Search over biaxial strain in the (0001) plane for a specified in-plane stress of W4Se7S (P3m1)

The task is to find the biaxial strain in the (0001) plane at which the in-plane stress of W4Se7S (P3m1) reaches 2.23 GPa, to within 0.50 GPa. Calculations with PBE+D3(BJ) in GPAW 26.7.0 are used to answer it. Calculations can only be run at the following settings: -2, -1, +1 and +2 %.

At +2 % the result is 4.44 GPa. The result stands too high, and more stretching needs more tensile stress. On that basis -1 % is chosen next and gives -2.61 GPa. Drawing a straight line through the two most recent results puts the target near +1.1 %. At +1 %, the closest available setting, the result is 2.26 GPa. This meets the target of 2.23 GPa within tolerance. The search is complete after three runs.

For reference, all runs are tabulated below in chronological order.

```
strain (%)  in-plane stress (GPa)
2                            4.44
-1                          -2.61
1                            2.26
```